At what biaxial strain in the (001) plane does the in-plane stress of MgZnCd6Hg2Te10 (Pm) come to −0.668 GPa, give or take 0.100 GPa? This search answers the question with PET-MAD-S 1.6 calculations run in UPET. Runs are available at -2, -1, +1 and +2 % and at no other settings.

At +2 %, the starting point, the calculation yields 1.294 GPa. The value obtained so far is too high. Since more stretching needs more tensile stress, the next run uses +1 %, which gives 0.654 GPa. Fitting a straight line through the last two runs, we expect the target near −1.1 %. The closest setting available is −1 %, and there the result is −0.695 GPa. This is within the tolerance, so the search is complete.